We look for the shear strain between [1-100] and [11-20] at which the minimum direct gap of MgCd3Se3S (R3m) reaches 0.79 eV, within 0.01 eV, using optB88-vdW in CP2K. Before these calculations, the crystal structures were relaxed with PBEsol. The available settings are 0, +1.8, +3.6 and +5.4 %, and runs are limited to these.

We start at 0 % and obtain 0.87 eV. Starting from an extreme setting left just one direction open once the first value proved too high. Next in line is +1.8 %, which yields 0.83 eV.

A straight line through the last two runs reaches the target at about +3.6 %. The nearest available setting is +3.6 %, which gives 0.79 eV. This lies within the tolerance of the target, so the search ends after three runs.